The aim of this part of the work was to locate the strain along [110] under uniaxial stress for which the volume per atom of CsTlBr3 (cubic perovskite) equals 40.178 Å³ within a tolerance of 0.040 Å³. The calculations were carried out with PBE in VASP 6.6.1. Since runs are possible only at -3, -1.5, 0, +1.5 and +3 %, the answer is restricted to these values.

At 0 %, the initial run gives 40.545 Å³. It is known that stretching a crystal usually gives it more volume. As the current result was too high, this pointed to −3 % as the next setting, and the run there gave 40.183 Å³. This is close enough to the target of 40.178 Å³ to fall within the tolerance, which ended the search.